Worked example: finding the pressure at which Rb5ICl4 (P4/mmm) reaches a chosen lattice parameter a

In this exercise we ask at which pressure the lattice parameter a of Rb5ICl4 (P4/mmm) reaches 9.405 Å, within 0.020 Å. We answer it with PBE calculations in CP2K. Only the settings 0, 0.5, 1 and 1.5 GPa are open to us, so we work with these.

The first run, at 0 GPa, gives 9.739 Å. So far the result is too high. Here it helps that pressure usually shortens the lattice parameters. Following that, we move to 0.5 GPa, which gives 9.587 Å. The last two runs define a straight line that meets the target at around 1.10 GPa. At 1 GPa, the closest setting, we get 9.464 Å. The direction was right, so we continue further, to 1.5 GPa. The result is 9.360 Å. Here the search runs out of settings. Between the neighbours 1 GPa and 1.5 GPa the result passes through 9.405 Å, but neither lands within the tolerance. We report 1.5 GPa as the closest, with 9.360 Å, and note that a straight line between the two results meets the target at about 1.28 GPa.